## The biaxial strain in the (0001) plane that gives SiC (R3m) a chosen in-plane stress

The target is an in-plane stress of −6.82 GPa for SiC (R3m), within 1.00 GPa. The setting to vary is biaxial strain in the (0001) plane. Each run uses Tersoff in LAMMPS 22 Jul 2025. The settings at which a calculation may be performed are restricted to -1.5, -0.75, +0.75 and +1.5 %.

A first calculation at −1.5 % gives −9.71 GPa. So far the result was too low. It is known that more stretching needs more tensile stress. That pointed to −0.75 % as the next setting. The run gave −4.71 GPa. The available settings cannot reach −6.82 GPa. The target lies between the results of the neighbours −1.5 % and −0.75 %. Each result is outside the tolerance. The nearer one belongs to −0.75 %: −4.71 GPa. On a straight line, the target would be reached at about −1.07 %.